CoNi2Si6 (P-3m1): adjusting strain along [0001] under uniaxial stress to obtain a required density

The aim is to find the strain along [0001] under uniaxial stress at which CoNi2Si6 (P-3m1) attains a density of 4.997 g/cm³ (tolerance 0.007 g/cm³). Calculations with PBEsol in VASP are used to answer this. Results can be obtained at -2.4, -1.2, 0, +1.2 and +2.4 %. Intermediate or additional settings are not available.

At -2.4 %, the initial calculation yields 5.070 g/cm³.

At this stage the result is too high. It is known that stretching a crystal usually lowers its density. The search therefore moves to 0 %, where the value is 5.000 g/cm³.

The value is sufficiently close to the target of 4.997 g/cm³, and the search is complete after two runs.